At which share of Zn replaced by Mg does the lattice parameter c of BaZnBO3F (P-6) reach 4.2351 Å, within 0.0100 Å? Calculations with PBE in VASP answer this. The possible settings are 0, 33.3, 66.7 and 100 %. Values between them were not calculated.

The search starts at 33.3 %. This gives 4.3098 Å.

This lies above the target. To find the direction, a run at 66.7 % follows. It yields 4.2336 Å.

This is close enough to the target. The search took two runs in all.